At which share of Pb replaced by Sn does the formation energy of ZnCdPb3Se5 (Cm) reach −0.469 eV/atom, within 0.004 eV/atom? Calculations with PBE in Quantum ESPRESSO answer this. Settings other than 0, 33.3, 66.7 and 100 % are not available.

The search begins at 66.7 %, giving −0.447 eV/atom. Too high, with no direction known from one run. A second run at 33.3 % gives −0.470 eV/atom. The result is within the tolerance, so the search stops here, after two runs. Interpolated between runs, −0.469 eV/atom corresponds to about 34.8 %.